# Target formation energy in crystals that contain tellurium

Search among 14 crystals that contain tellurium for a formation energy of -1.1122 eV/atom (tolerance 0.0200 eV/atom). Each candidate run separately, PBE+D3(BJ) in GPAW 26.7.0. Candidates with their volume per atom, as calculated before:

| candidate | volume per atom (Å³) |
|---|---|
| Nb3VTe4Se4 (P3m1) | 22.27 |
| AlGa3Te2Se2 (Cm) | 27.15 |
| NbTeSe (P3m1) | 22.79 |
| ZrTiTe4 (Cmc2_1) | 26.14 |
| Bi4TeSe2S3 (P2/m) | 27.74 |
| Zr3TaTe8 (P2/m) | 27.23 |
| ZrPtTe2Se2 (Pm) | 23.94 |
| Cd2Sb2Te5 (P-3m1) | 29.34 |
| Bi2Te2Se (R-3m) | 31.55 |
| ZrTaTeS3 (P3m1) | 21.19 |
| Bi6TeSe5 (P3m1) | 29.77 |
| Sb2Te2Se (R-3m) | 29.51 |
| Ga8Te2Se3S3 (P3m1) | 24.76 |
| ZrPtTe2Se2 (P2/m) | 24.49 |

Guide for the search: in earlier results for crystals that contain tellurium, formation energy mostly rises with volume per atom, a larger volume per atom going with a higher formation energy.

NbTeSe first. Result -0.6398 eV/atom. Above target, so smaller volume per atom next: ZrTaTeS3, volume per atom 21.19 Å³, gives -1.1188 eV/atom. This is the crystal sought. Search closed.